At which biaxial strain in the (0001) plane does the mean nearest-neighbour distance of GaInN2 (P3m1) reach 2.048 Å, within 0.002 Å? Calculations with MACE-MPA-0 in MACE answer this. Calculations are available only at 0, +1.5, +3 and +4.5 %.

Starting at 0 % gives 2.025 Å. The value so far is too low. Since stretching a crystal usually moves its atoms apart, the next setting is +3 %, which gives 2.047 Å. This meets the target within the tolerance, and no further runs are needed.